This study searches among 10 crystals that contain nitrogen for one with a band gap of 1.150 eV, to within 0.100 eV, calculating candidates one by one with r2SCAN+rVV10 in VASP. The geometries of the crystals come from an earlier relaxation with rev-vdW-DF2. For all candidates, the mean atomic mass is known in advance, as shown below.

| candidate | mean atomic mass (u) |
|---|---|
| ScAlBN3 (P3m1) | 21 |
| GaInB2N4 (P3m1) | 33 |
| AlB5N6 (Cm) | 14 |
| BN (Fmm2) | 12 |
| B2SbN3 (P6_3/mmc) | 31 |
| YAlBN3 (P3m1) | 28 |
| FeC2N2O2 (C2/m) | 20 |
| AlB3N4 (P-6m2) | 14 |
| Ga4B2P3N3 (P3m1) | 36 |
| B6PN5 (Cm) | 14 |

The search is guided by a trend seen in earlier results for crystals that contain nitrogen, where a higher mean atomic mass mostly comes with a smaller band gap.

Starting with B2SbN3, we obtain 0.000 eV. Since the last result is too low, ScAlBN3 is chosen next for its lower mean atomic mass of 21 u. The calculation gives 1.108 eV. This is the crystal the search was looking for, so no further candidates need to be checked.